At which biaxial strain in the (0001) plane does the volume per atom of GePbAs2 (R3m) reach 29.8 Å³, within 0.1 Å³? Calculations with SevenNet-l3i5+D3(BJ) in SevenNet are used to answer this question. Within this study, a crystal can be computed at -1.6, -0.8, 0, +0.8 and +1.6 % only.

A first calculation at 0 % yields 29.2 Å³.

It is well established that stretching a crystal usually gives it more volume. As the current result was too low, the setting +1.6 % was the sensible next choice, and it returned 29.8 Å³.

The value is acceptably close to 29.8 Å³, and no further runs are required.